Finding the pressure that gives ZnGa4HgS8 (C2) a chosen minimum direct gap

For ZnGa4HgS8 (C2), the minimum direct gap should reach 1.85 eV, within 0.01 eV. The pressure needed is found with PBE in Quantum ESPRESSO. Calculations are available only at 0, 1.5, 3 and 6 GPa.

The first run, at 0 GPa, gives 1.62 eV.

Too low at the end of the range: the first run leaves only one side to search. Running 1.5 GPa next gives 1.69 eV.

A straight line through the last two runs reaches the target at about 4.9 GPa. The nearest available setting, 6 GPa, gives 1.85 eV.

This meets the target of 1.85 eV within the tolerance after three runs.

Below, each run appears in the order in which it was made.

| pressure (GPa) | minimum direct gap (eV) |
|---|---|
| 0 | 1.62 |
| 1.5 | 1.69 |
| 6 | 1.85 |